# Crystals of space group P-3m1: locating a crystal with a prescribed bulk modulus

From 12 crystals of space group P-3m1, a crystal with a bulk modulus of 245 GPa, within 7 GPa, was sought. Each candidate was calculated individually with PBEsol in VASP. Previously calculated values of the volume per atom for the candidates are summarised below.

| candidate | volume per atom (Å³) |
|---|---|
| Zr3C2N | 12.46 |
| SrAl2H2 | 16.01 |
| GaInAg2O4 | 13.26 |
| LuYO3 | 12.70 |
| K2PdC2 | 23.46 |
| Y3MgTl2 | 25.93 |
| Ca3SeS2 | 23.37 |
| Y2InN3 | 13.68 |
| Hf2AlRu3 | 15.36 |
| Hf2SeN2 | 14.61 |
| Rb2BaMgP2O8 | 13.81 |
| LaYAl2O6 | 12.49 |

Earlier results for crystals of space group P-3m1 had shown a tendency for those with a larger volume per atom to have a lower bulk modulus, and the search made use of this. The first candidate was Y2InN3, for which the bulk modulus came out as 172 GPa. As the last result was too low, the search moved to a smaller volume per atom and took LaYAl2O6 (12.49 Å³), giving 168 GPa. The result of LaYAl2O6 did not follow the expected trend and moved away from the target. This indicated that the volume per atom did not account for everything, and the search proceeded. Since the value fell short of the target, the next candidate had a smaller volume per atom. This was Zr3C2N (12.46 Å³), which gave 246 GPa. With this result, the crystal that was looked for had been found.